A target band gap among crystals that contain nitrogen

Which of 13 crystals that contain nitrogen has a band gap of 3.523 eV, within 0.100 eV? Calculations with PBE+D3(BJ) in CP2K 2026.2 are run for one candidate at a time. The atomic positions and cell shapes had been optimised with PBE in advance.

The mean atomic mass is already known for every candidate. The table below lists it.

```
candidate	structure	mean atomic mass (u)
Ga2In2SbN3	Pm	66.6
Al2Ga2AsN3	P3m1	38.8
Ba3BiN	P6_3/mmc	127.0
InAlN2	Pmn2_1	42.5
Al2GaInN4	Cm	36.8
GaBPN	P3m1	31.4
Cs2Zn3SeN2	P6/mmm	71.1
AlGaPN	R3m	35.4
SiGeN2O	P2_1	28.9
AlGa5N6	Cm	38.3
AlCu2IN2	I-4m2	51.5
Si5GeN8	I-4	23.2
MgSiN2	Pna2_1	20.1
```

Among crystals that contain nitrogen, a higher mean atomic mass mostly goes with a smaller value of the band gap, according to earlier results. The search uses this relation.

AlGa5N6 is calculated first. The result is 2.053 eV. Since the result is too low, a candidate with a lower mean atomic mass is chosen. Si5GeN8 has a mean atomic mass of 23.2 u and gives 3.579 eV. With this result the sought crystal is found. The search is complete.